Aim of this series: pick out, from 11 crystals that contain tantalum, a crystal with a formation energy of -0.109 eV/atom within 0.010 eV/atom, calculating one candidate at a time with optB88-vdW in VASP. Earlier calculations had given the volume per atom for every candidate. These values are listed below.

```
candidate,structure,volume per atom (Å³)
TaNbW2,C2/m,16.9
TaCo2Ru,P4/mmm,12.9
LuYZrTa,Pmm2,24.2
Ta3Rh,Cu3Au type,17.2
TaNbW2,C2/c,16.9
TaW2Mo,P4mm,16.5
HfTa2NbAl2Co6,P3m1,13.4
TaNbN2,P4/mmm,10.9
Ta3Rh,Pm-3n,17.2
TiTaW2,Heusler,16.5
Ta3Mo5,Im-3m,16.5
```

Previous results for crystals that contain tantalum had shown that the formation energy was mostly higher where the volume per atom was larger. This was used to pick candidates.

1. A first calculation on TaCo2Ru gave a formation energy of -0.240 eV/atom.
2. Too low, so a crystal with a larger volume per atom was taken next: HfTa2NbAl2Co6 (volume per atom 13.4 Å³). It gave -0.380 eV/atom.
3. Against the rule of thumb, the value for HfTa2NbAl2Co6 moved further from the target. So the volume per atom was not the only factor, and the search continued. To bring the value up toward the target, a larger volume per atom was tried: TaW2Mo, at 16.5 Å³, which gave -0.113 eV/atom.

Its result lay within the tolerance, so this was the crystal looked for. The search ended after three runs.